Searching among crystals of three elements for a crystal with a given refractive index

Problem: which of 13 crystals of three elements has a refractive index of 1.549, within 0.040? I calculate the refractive index with PBEsol in VASP, one candidate at a time. From earlier calculations, the candidates have the following band gaps.

```
candidate              band gap (eV)
YAlN2 (P-4m2)                   0.78
HfSnO4 (P2_1/c)                 2.55
SiCO4 (F-43m)                   5.85
InPO4 (Cmcm)                    2.50
NbAg3S4 (P-43m)                 1.67
SrHfO3 (Imma)                   3.98
RbKS3 (Cmc2_1)                  1.31
Sr2MgS3 (P-3m1)                 2.28
Mg2TeSe (Cm)                    1.99
LiScO2 (Pnma)                   4.24
TiPdGe (half-Heusler)           0.70
AlGa3O6 (R3)                    3.29
Ce3HfO8 (Pm-3m)                 1.92
```

In earlier results for crystals of three elements, the refractive index is mostly lower when the band gap is larger. This tells me which candidate to try.

My first choice is InPO4, which gives 1.803.

The result is above the target. Next I try AlGa3O6, whose band gap is larger (3.29 eV), and obtain 2.015.

The result for AlGa3O6 moved away from the target, against the rule of thumb. So the band gap is not all that counts, and I continue the search. To bring the value down I need a larger band gap, so I calculate LiScO2 (4.24 eV) and find 1.940.

Too high. I move to a larger band gap and choose SiCO4 (5.85 eV), which gives 1.526.

This is the crystal I was looking for, found after four runs.